For TaCu3S4 (P-43m), we search for the biaxial strain in the (001) plane that brings the in-plane stress to −0.803 GPa. A result within 0.200 GPa counts as a match. The method is vdW-DF-cx, and the program is SIESTA 5.4.2. Only the following settings are possible for the runs: -1.6, -0.8, +0.8 and +1.6 %.

We begin with a run at +1.6 %. It gives 1.577 GPa. The result was too high, so the setting had to change. From physics, more stretching needs more tensile stress. This points to +0.8 %, which gave 0.864 GPa. The last two runs give a linear estimate of about −1.07 %. The nearest available setting is −0.8 %. It gives −0.868 GPa. That is close enough to the target of −0.803 GPa. The search stops here.

The table below lists all runs in the order they were made.

```
strain (%)	in-plane stress (GPa)
1.6	1.577
0.8	0.864
-0.8	-0.868
```